The question addressed here is which biaxial strain in the (001) plane gives TiCoSb (half-Heusler) an isotopically pure lattice thermal conductivity at 300 K of 19.7 W/(m K), to within 0.2 W/(m K). Runs are carried out with PET-OMAD-S in UPET. It should be borne in mind that the workflow permits runs at -1.2, 0, +1.2 and +2.4 % alone.

Starting at 0 % yields 18.8 W/(m K).

Since the result falls short of the target and one run alone cannot indicate the direction, a second run at +1.2 % is made. This gives 17.4 W/(m K).

On a linear estimate from the two most recent runs, the target lies near -0.8 %. A run at -1.2 %, the nearest available setting, gives 19.8 W/(m K).

The target is reached to within tolerance, and the search ends.